This section searches for the biaxial strain in its plane at which Sb2TeSe2 (single layer) has a mean nearest-neighbour distance of 2.9289 Å, within 0.0009 Å. The runs use SevenNet-0 in SevenNet. Results are available for -1.6, -0.8, 0, +0.8 and +1.6 %, and nowhere in between.

Starting at 0 % gives a value of 2.9335 Å. The value so far is too high. Since stretching a crystal usually moves its atoms apart, the next run uses −0.8 %, which gives 2.9291 Å. That result is close enough to 2.9289 Å, and the search stops after two runs.